This search uses r2SCAN in GPAW to find out at which biaxial strain in its plane the electron affinity of GaTe (single layer) comes to 3.950 eV, within 0.040 eV. Runs can be done only at 0, +1.5, +3 and +6 %, and at no other settings.

We start at +6 %, which gives 4.476 eV. Run one used an extreme setting, and its value was too high. That leaves settings on one side only, and +3 % comes next, giving 3.929 eV. This result is within tolerance, and the search is done.